## Selecting among crystals of space group P-43m by band gap

The runs below search 8 crystals of space group P-43m for one with a band gap of 2.2 eV, within 0.1 eV. Candidates are taken in turn, and each is calculated with TASK in GPAW 26.7.0. The crystal structures used here had already been relaxed with r2SCAN before these calculations were run.

Before any calculation of the target property, the mean atomic mass of every candidate was already available, as listed below.

```
candidate  mean atomic mass (u)
Hg4Se3S                  133.92
In4BiP3                   95.15
Ga4AsP3                   55.84
Zn3BeSe4                  65.13
SiGe3C4                   36.75
In4AsP3                   78.39
Si3GeC4                   25.62
AlIn3As4                  83.89
```

The choice of candidates followed a trend seen in earlier results for crystals of space group P-43m, where a higher mean atomic mass mostly comes with a smaller band gap.

For AlIn3As4, the first crystal tried, the result is 1.3 eV. Since the value lies below the target, the search moves to a lower mean atomic mass and takes Ga4AsP3 (55.84 u), which yields 2.2 eV. This crystal is therefore the one the search was looking for, found after two runs.